Which of 14 crystals of space group Pm-3 has a Debye temperature of 369.1 K, within 10.0 K? To answer this, we calculate the Debye temperature of one candidate after another with MACE-MPA-0 in MACE.

The mean atomic mass of each candidate is already known and is listed below.

```
candidate  mean atomic mass (u)
Cr6AlGa                   51.09
Ti6GaPb                   70.52
Cr6SiAs                   51.87
RhIrW6                   174.77
Nb6CoCu                   84.99
PtIrMo6                  120.38
Nb6InSn                   98.87
Nb6AlIn                   87.40
AlGaMo6                   84.05
Hf6GaPb                  168.48
Nb6HgSn                  109.59
Nb6SnPb                  110.42
CuPtMo6                  104.29
Nb6GaPb                  104.29
```

Earlier results for crystals of space group Pm-3 show that those with a higher mean atomic mass mostly have a lower Debye temperature. This guides the choice of the next candidate.

1. We begin with AlGaMo6, for which the calculation gives 456.7 K.
2. Since the value is too high, the next candidate should have a higher mean atomic mass. We choose Nb6SnPb (110.42 u), which gives 322.8 K.
3. From a linear estimate based on the last two results, the target should lie at a mean atomic mass of about 101.30 u. The nearest candidate left is Nb6InSn (98.87 u), which gives 333.0 K.
4. As the result is too low, we proceed to Nb6AlIn, whose mean atomic mass of 87.40 u is lower. The calculation gives 358.4 K.
5. Joining the last two results by a straight line, we expect the target at a mean atomic mass of roughly 82.57 u. Among the candidates left, Nb6CoCu (84.99 u) is nearest, and its result is 369.3 K.

This meets the requirement, and the search is complete after five runs.